For GaIn3Te2Se2 (Cm) we search for the strain along [100] under uniaxial stress that gives a minimum direct gap of 0.47 eV within 0.01 eV. Each run is an r2SCAN+rVV10 calculation in VASP 6.6.1. We did not relax the structures again here. They come from an earlier relaxation with PBE+D3(BJ). The setup allows runs at -1.5, -1, -0.5 and 0 % and at nothing in between.

Our first setting is 0 %. It gives 0.50 eV. Because the first run already used an extreme setting and its value was too high, the search can only move in one direction. We tried -0.5 % next, which gives 0.47 eV. The result lies within the tolerance, and we stop the search at this point.